**Target transverse speed of sound within crystals that contain sodium**

This search goes through 10 crystals that contain sodium, one at a time, until one shows a transverse speed of sound of 1.483 km/s within 0.100 km/s. Method: PBEsol in VASP. The table gives the mean atomic mass of each candidate, known in advance.

```
candidate     structure  mean atomic mass (u)
NaCd3        Cu3Au type                    90
Na2AgI3           P-3m1                    89
NaPb3            P4/mmm                   161
NaLi3S2           Pn-3m                    18
NaTiS2             R-3m                    34
NaGa2AgTe4          I-4                    98
K4Na4AsPCl2          Pm                    35
CsNaI2           P4/mmm                   102
NaInF4             R-3m                    36
BaNaZr2O6        P4/mmm                    44
```

In crystals that contain sodium, mean atomic mass is a useful guide, since earlier results mostly pair a higher mean atomic mass with a lower transverse speed of sound. The search begins with NaInF4, whose transverse speed of sound is 2.413 km/s. That is too high, so the next candidate should have a higher mean atomic mass: Na2AgI3, with 89 u, which gives 1.420 km/s. Found after two runs: this crystal is within the tolerance of the target value.